Sought is a crystal among 9 crystals that contain nickel whose Debye temperature lies within 10 K of 251 K. Calculations use PET-OMat-S in UPET, one candidate after another.

Known in advance is the mean atomic mass of every candidate:

```
candidate      structure  mean atomic mass (u)
TiNiW2Ge8             Pm                    88
NiPdSi      half-Heusler                    64
Co2NiAuSn4          P2/m                   106
Ni3IrRu4            Fmm2                    97
CoNiCu2             Imm2                    61
Fe2NiPt           P4/mmm                    91
MnCoNi              P3m1                    58
LaNi2PbS6          Fm-3m                    66
Ni3SO6                R3                    30
```

Since earlier results for crystals that contain nickel mostly pair a higher mean atomic mass with a lower Debye temperature, this trend directs the search. The first candidate is Ni3SO6, with a Debye temperature of 611 K. Above the target: a higher mean atomic mass is needed, and Fe2NiPt, at 91 u, gives 390 K. That is too high, so a crystal with a higher mean atomic mass comes next: Co2NiAuSn4, with a mean atomic mass of 106 u. It gives 253 K. Match found. The search is complete after three runs.